To find a bulk modulus of 56 GPa, within 6 GPa, among 9 crystals that contain gallium, we calculate the bulk modulus of single candidates in turn, with PET-OMat-S in UPET.

Below is the volume per atom of each candidate, taken from earlier calculations.

| candidate | structure | volume per atom (Å³) |
|---|---|---|
| GaIn2N3 | I4/mmm | 12.1 |
| AlGaAsN | I2_12_12_1 | 16.3 |
| YSc2Ga2N5 | R3m | 11.4 |
| GaInAg2Te4 | Ama2 | 33.7 |
| GaAlN2 | P4/mmm | 9.1 |
| Ga4InBi5 | R3m | 35.2 |
| Ga3In3SbP5 | Pm | 25.0 |
| Al6GaBN8 | F-43m | 10.2 |
| GaCu6Pt | P4/mmm | 12.7 |

We let earlier results for crystals that contain gallium guide the choice. In those, a larger volume per atom mostly came with a lower bulk modulus. We begin with GaIn2N3, for which the calculation gives 167 GPa. The result is above the target. We therefore try Ga3In3SbP5, with a larger volume per atom of 25.0 Å³, and obtain 59 GPa. This value is within the tolerance, so this crystal is the one we wanted.